This search looks for a crystal with a density of 6.77 g/cm³, within 0.30 g/cm³, among 16 crystals that contain tantalum. Each candidate in turn gets a PBE calculation in VASP. The table below lists the known mean atomic mass for every candidate.

```
candidate            mean atomic mass (u)
TaCd3 (Cu3Au type)                    130
Ta2Sn2O7 (Fd-3m)                       65
TaGeSnC (Pmm2)                         96
TaNb2Si6 (C222)                        59
TaSi2AsO8 (I-4m2)                      37
Ta8CoNi3 (P422)                       140
TaRu3 (Cu3Au type)                    121
Ba2TaSbO6 (Fm-3m)                      67
Ta4CoNi3Si4 (Pm)                       89
ScTa (Pmmn)                           113
Ba3Zr2TaO9 (P4/mmm)                    61
Ta2NbVGe2 (P3m1)                      109
Ta3WSi2 (C2)                          130
TiTaPd2Si4 (Pm)                        69
TaVO5 (Pmn2_1)                         45
TaNbSb2O10 (Pm)                        48
```

For crystals that contain tantalum, earlier results indicate that the mean atomic mass and the density mostly rise together. The search therefore picks candidates by their mean atomic mass. The search begins with TaNbSb2O10. Its density comes out at 5.68 g/cm³. Since the value is too low, the next choice is Ba3Zr2TaO9, with a higher mean atomic mass of 61 u. The calculation returns 6.86 g/cm³. With this result, the crystal matches the target, and the search finishes.